# A target band gap among crystals that contain silicon

The aim here is to find, among 15 crystals that contain silicon, one with a band gap of 2.742 eV to within 0.100 eV. Each candidate is calculated in turn using PBE in the unnamed code.

Each candidate's mean nearest-neighbour distance has been calculated before, and the values are gathered here.

```json
[
  {"candidate": "Si3Ge4Pb2C", "structure": "Cm", "mean nearest-neighbour distance (Å)": 2.3866},
  {"candidate": "HfSi2N4", "structure": "Cc", "mean nearest-neighbour distance (Å)": 1.7690},
  {"candidate": "Zr3Si3N8", "structure": "P-6", "mean nearest-neighbour distance (Å)": 1.8429},
  {"candidate": "CoNiSi4", "structure": "Pmmn", "mean nearest-neighbour distance (Å)": 2.3119},
  {"candidate": "CaSiGe", "structure": "R3m", "mean nearest-neighbour distance (Å)": 2.6941},
  {"candidate": "YTiSi", "structure": "P4/nmm", "mean nearest-neighbour distance (Å)": 2.7910},
  {"candidate": "Cd4SiGeO8", "structure": "I-4", "mean nearest-neighbour distance (Å)": 1.8624},
  {"candidate": "Na4SiGeSO5", "structure": "Cm", "mean nearest-neighbour distance (Å)": 1.9299},
  {"candidate": "Si2C", "structure": "P3m1", "mean nearest-neighbour distance (Å)": 1.9700},
  {"candidate": "W3Si4Ge2", "structure": "C2/m", "mean nearest-neighbour distance (Å)": 2.6253},
  {"candidate": "TaWSi2", "structure": "P-6m2", "mean nearest-neighbour distance (Å)": 2.5652},
  {"candidate": "Mg2SiGeO6", "structure": "R3", "mean nearest-neighbour distance (Å)": 1.8670},
  {"candidate": "SiGeO4", "structure": "P2_1/c", "mean nearest-neighbour distance (Å)": 1.7960},
  {"candidate": "BaLi2Si4", "structure": "Ima2", "mean nearest-neighbour distance (Å)": 2.6205},
  {"candidate": "TiSi5C6", "structure": "P3m1", "mean nearest-neighbour distance (Å)": 1.9084}
]
```

The choice is guided by earlier results for crystals that contain silicon: those whose mean nearest-neighbour distance is larger mostly have a band gap that is smaller.

Starting with CaSiGe, the calculation gives 0.000 eV. With the result below the target, we try Na4SiGeSO5, whose mean nearest-neighbour distance of 1.9299 Å is smaller. Its result is 2.804 eV. That settles it: this is the crystal the search set out to find.